This search goes through 12 crystals that contain tin to find one with a minimum direct gap of 2.763 eV within 0.100 eV. The calculations use mBJ in VASP, one crystal at a time. Structural relaxation had been done separately, with r2SCAN, prior to the calculations reported here. The following table lists the candidates together with their known mean atomic mass.

\begin{tabular}{lrr}
\hline
candidate & structure & mean atomic mass (u) \\
\hline
Hf2GeSnO8 & Cmmm & 56.4 \\
ZrSnPb2S6 & Cm & 81.7 \\
Si2Ge3SnN8 & Pm & 36.1 \\
SrSnO3 & Cmcm & 50.9 \\
CdSnO3 & Pnma & 55.8 \\
Sc2GeSnO7 & Cm & 35.7 \\
SrSnO3 & P6\_3mc & 50.9 \\
Sr2SnPbO6 & I4/m & 59.7 \\
SnPb4S5 & Immm & 110.8 \\
Hf3SnO8 & C2/m & 65.2 \\
Ge3SnO8 & C2/m & 38.7 \\
Mg2GeSnO6 & R3 & 33.6 \\
\hline
\end{tabular}

Since earlier results for crystals that contain tin show that a higher mean atomic mass mostly goes with a smaller minimum direct gap, the mean atomic mass serves as a guide in this search. The first candidate is Sr2SnPbO6, and its minimum direct gap comes out as 1.878 eV. This is too low, so a crystal with a lower mean atomic mass is next: SrSnO3 (Cmcm), whose mean atomic mass is 50.9 u. It gives 3.928 eV. From a linear estimate through the last two results, the target lies near a mean atomic mass of 55.9 u. The closest remaining candidate is CdSnO3, at 55.8 u, which gives 2.774 eV. Since this is within the tolerance of the target, no further crystals need to be examined.